This search asks which of 14 crystals that contain silicon reaches a band gap of 1.12 eV, with a tolerance of 0.10 eV. The calculations use PBEsol in SIESTA 5.4.2 and treat the candidates one by one. For these calculations we started from crystal structures that had been relaxed with PBE.

The following table lists the candidates together with their mean atomic mass, which is already known.

```
candidate      structure  mean atomic mass (u)
SiGe3Sn4N8            P1                  52.1
LuRe2SiC            Cmcm                 117.5
Si2Ge3Sn              Cm                  65.5
Cs2BaSi4            Ima2                  73.6
HfTi2Si2          I4/mmm                  66.1
Cs4NaLi3Si2O8         P1                  42.2
LaNbSi2O8          I-4m2                  34.7
NbSi5Ge3C3          P3m1                  40.6
Si2GeCO8              C2                  22.4
Si3SnO8             Cmmm                  27.6
Si5Ge               Amm2                  35.5
TaSiC2            P6_3mc                  58.3
NiWSi               Amm2                  90.2
Si5SnC6             P3m1                  27.6
```

To choose among the candidates, we rely on earlier results for crystals that contain silicon. In those, a higher mean atomic mass has mostly been accompanied by a smaller band gap.

For Si3SnO8, the first candidate, the result is 2.85 eV. This is too high, so we next try a crystal with a higher mean atomic mass: TaSiC2, whose mean atomic mass is 58.3 u. It gives 0.00 eV. A linear estimate from the last two results gives a mean atomic mass of about 46.2 u. The closest remaining candidate is Cs4NaLi3Si2O8, at 42.2 u. The result is 3.35 eV. Estimate by straight line: mean atomic mass ≈ 52.9 u. Next SiGe3Sn4N8 (52.1 u): 1.12 eV. At 1.12 eV, SiGe3Sn4N8 meets the target, and we reached it after four runs.